Among 8 crystals of space group P-3m1 that contain carbon, the aim is to find a crystal with a band gap of 1.08 eV, within 0.04 eV. The calculations use PBE in the unnamed code and treat one candidate at a time.

Earlier calculations provide the volume per atom for every candidate, as listed in the table.

```
candidate	volume per atom (Å³)
Cs2PtC2	30.04
Rb2PtC2	27.19
HfVWC3	10.62
NbW2C3	10.74
Na2PtC2	18.80
Zr3Al2W3C4	13.85
K2PtC2	24.55
HfNbAlC	15.68
```

Since earlier results for crystals of space group P-3m1 that contain carbon show a larger volume per atom mostly going with a larger band gap, the volume per atom is used to guide the choice.

The first result is that of NbW2C3: 0.00 eV. This is too low, so a crystal with a larger volume per atom is next: K2PtC2, whose volume per atom is 24.55 Å³. It gives 0.94 eV. A straight line through the last two results puts the target at a volume per atom of about 26.61 Å³. Of the candidates left, Rb2PtC2 comes nearest (27.19 Å³), and it gives 1.07 eV. This is the crystal sought, since its result meets the target of 1.08 eV.